### Nb3AlPtMo3 (Pmm2): finding the strain along [100] under uniaxial stress that gives the wanted density

Goal: a density of 10.15 g/cm³ for Nb3AlPtMo3 (Pmm2), within 0.01 g/cm³, by adjusting the strain along [100] under uniaxial stress. Calculations: PET-MAD-S 1.6, UPET 0.3.1. The only settings available for runs are -3, -2, -1 and 0 %.

At 0 % the result is 10.04 g/cm³.

The result so far is too low. Since stretching a crystal usually lowers its density, I moved to −2 %, which gives 10.15 g/cm³.

That is close enough to 10.15 g/cm³, so I ended the search here.